Setting the lattice parameter a of ZnSnO2 (P4mm) by adjusting the pressure

At which pressure does the lattice parameter a of ZnSnO2 (P4mm) reach 3.8604 Å, within 0.0030 Å? Calculations with PBE+D3(BJ) in VASP answer this. Only the settings 0, 1, 2, 3 and 4 GPa are available for the runs, so the answer has to be one of these.

At 2 GPa, the first calculation gives 3.8837 Å. The value so far is too high. Since pressure usually shortens the lattice parameters, the next setting to try is 3 GPa, which gives 3.8719 Å. From a straight line through the two latest points, the target should be near 4.0 GPa. At 4 GPa, the nearest possible setting, we get 3.8602 Å. This meets the target of 3.8604 Å within the tolerance, and the search ends.